Protocol: setting the Young's modulus of ZnO (zinc blende) through the pressure

At which pressure does the Young's modulus of ZnO (zinc blende) reach 104.77 GPa, within 0.50 GPa? This is answered by calculations with PBEsol in VASP. Calculations are available only at the following settings: 0, 1.5, 3 and 6 GPa.

A first calculation at 0 GPa returns 108.79 GPa. The value obtained at the extreme setting used first is too high. This leaves only the settings on one side to be examined, beginning with 3 GPa, for which the calculation gives 104.62 GPa. This value satisfies the tolerance, so the protocol stops at this point. Between the runs, an interpolation places the exact value of 104.77 GPa near 2.89 GPa.